Screening crystals that contain scandium by band gap

Among 13 crystals that contain scandium, I looked for one with a band gap of 1.780 eV, within 0.100 eV, calculating the band gap with WC in GPAW for one candidate at a time. From earlier calculations, the mean nearest-neighbour distance of every candidate is already known. The values are as follows.

| candidate | structure | mean nearest-neighbour distance (Å) |
|---|---|---|
| ScGa2InO6 | P-3m1 | 1.9952 |
| ScAlGa2N4 | P3m1 | 1.9587 |
| ScAlAs2 | P4/mmm | 2.6632 |
| ScN | rock salt | 2.2334 |
| ScGa2InO6 | P-6m2 | 1.9951 |
| ScInN2 | R-3m | 2.2614 |
| Sc3C2Br | P-3m1 | 2.3609 |
| ScAsO4 | Cmmm | 1.8807 |
| ScPdAs | half-Heusler | 2.6263 |
| ScGa3O6 | R3 | 1.9718 |
| ScH2 | fluorite | 2.0449 |
| ScIn3O6 | R3 | 2.1005 |
| ScPSe2S2 | C2 | 2.1803 |

To choose the next candidate, I relied on earlier results for crystals that contain scandium: those with a larger mean nearest-neighbour distance mostly show a smaller band gap. The first calculation, for ScGa3O6, gave 3.170 eV. This value is too high. A larger mean nearest-neighbour distance was called for, so I chose ScInN2, at 2.2614 Å, which gave 1.841 eV. This crystal is therefore the one sought, found after two runs.